# In-plane stress of CdTe (zinc blende) as a function of biaxial strain in the (001) plane

Target: an in-plane stress of 0.52 GPa ± 0.07 GPa for CdTe (zinc blende). Parameter varied: biaxial strain in the (001) plane. Method: Stillinger-Weber, LAMMPS. No setting other than -1.5, -0.75, +0.75 and +1.5 % can be used in the runs.

Run 1, at -0.75 %, gives -0.36 GPa. At this stage the result is too low, and more stretching needs more tensile stress. Setting +1.5 % is therefore run next. It gives 0.67 GPa. Since the target falls between the values at -0.75 % and +1.5 %, +0.75 % is chosen next and yields 0.34 GPa. The target of 0.52 GPa falls between the results for +0.75 % and +1.5 %, which are neighbouring settings, and no available setting lies between them. Both results miss the tolerance. The better of the two is +1.5 %, with 0.67 GPa, and a straight-line estimate puts the target at about +1.16 %.

All calculations performed are summarised in the following table, in chronological order.

| strain (%) | in-plane stress (GPa) |
|---|---|
| -0.75 | -0.36 |
| 1.5 | 0.67 |
| 0.75 | 0.34 |